Which pressure brings the maximum zone-centre phonon frequency without LO shift of RuAs2 (Pnnm) to 303.52 cm⁻¹, within 2.00 cm⁻¹, can be answered with PBE calculations in CP2K 2026.2, and that is what was done here. The choice is restricted to 0, 4, 8 and 16 GPa, since those are the only settings at which runs can be made.

At 16 GPa, the first result is 328.73 cm⁻¹.

The first run used the setting at the very end of the range, and its result was too high, so the search continued with the settings on the only side left, beginning with 8 GPa. It gave 312.15 cm⁻¹.

A straight line through the last two runs reaches the target at about 3.8 GPa. The nearest available setting is 4 GPa, which gives 302.76 cm⁻¹.

That meets the target within the tolerance, so we can stop here.